Which biaxial strain in the (001) plane gives KLaZrTiO6 (I-4) a minimum direct gap of 2.406 eV, within 0.020 eV? To find out, we ran PBEsol calculations in GPAW at several settings. Only the settings -1.5, 0, +1.5 and +3 % were available for the runs.

Starting at 0 %, we obtain 2.665 eV. This is too high, and a single run does not show which way to go. A second run at +1.5 % gives 2.537 eV.

From a straight line through the latest two values, the target falls at roughly +3.0 %. Running the nearest setting, +3 %, gives 2.418 eV. This is within the tolerance of the target, so the search ends here.